Selection of a crystal by density from crystals of space group P6/mmm

Which of 12 crystals of space group P6/mmm has a density of 3.089 g/cm³, within 0.300 g/cm³, is determined with PBE in the unnamed code, the density being calculated for one candidate at a time.

Values of the mean atomic mass are known for all candidates and are summarised below.

| candidate | mean atomic mass (u) |
|---|---|
| Mg4Se | 35 |
| HfW | 181 |
| TiRu2 | 83 |
| CdSe | 96 |
| HfIrC2 | 99 |
| Na2Bi | 85 |
| Li3C8 | 11 |
| ZnPb2 | 160 |
| Fe4Si | 50 |
| Rb2Sn | 97 |
| SnH2 | 40 |
| MgO5 | 17 |

For crystals of space group P6/mmm, a higher mean atomic mass has mostly been found together with a higher density. The next candidate is chosen on this basis.

The search starts with HfIrC2, giving 9.591 g/cm³. Too high a value is obtained, so the search moves to a lower mean atomic mass. For MgO5, with 17 u, the result is 3.006 g/cm³. The crystal sought is thus found after two runs.